Finding the pressure that gives Mg2Cd4Se3S3 (P3m1) a target density

At which pressure does the density of Mg2Cd4Se3S3 (P3m1) come to 4.689 g/cm³, within 0.030 g/cm³? Calculations with PET-MAD-S 1.6 in UPET answer the question. A run is possible at 0, 2, 4, 6 and 8 GPa, and at no setting in between or beyond.

A first run at 0 GPa returns 4.391 g/cm³. So far the result is too low. Because pressure raises the density, the next run uses 2 GPa and obtains 4.545 g/cm³.

A straight line through the last two runs reaches the target at about 3.9 GPa. The nearest available setting is 4 GPa, which gives 4.686 g/cm³. This lies within the tolerance, so the search stops.